Search among crystals of space group P4/mmm for a target Debye temperature

This memo sets out a search among 10 crystals of space group P4/mmm for a Debye temperature of 351 K within 9 K, calculating one candidate at a time with MACE-MPA-0+D3(BJ) in MACE 0.3.16.

The mean nearest-neighbour distance of each candidate is known from earlier calculations and is listed below.

\begin{tabular}{lr}
\hline
candidate & mean nearest-neighbour distance (Å) \\
\hline
TiPbSeO2 & 2.267 \\
BaSrTeO & 3.083 \\
BaSrSeO & 2.946 \\
Sr2InSbO6 & 2.158 \\
BaSrSO & 2.864 \\
NaLaZr2O6 & 2.228 \\
Ba2ZrSnO6 & 2.259 \\
SrCaPCl & 2.873 \\
NaTaSO2 & 2.239 \\
KLaHfSnO6 & 2.199 \\
\hline
\end{tabular}

The selection draws on earlier results for crystals of space group P4/mmm, in which a larger mean nearest-neighbour distance has mostly been accompanied by a lower Debye temperature.

The first calculation, for Sr2InSbO6, yields 457 K.

The value exceeds the target. We therefore moved to TiPbSeO2, whose mean nearest-neighbour distance is larger at 2.267 Å, and obtained 354 K.

This crystal fits the target, and the search stops here.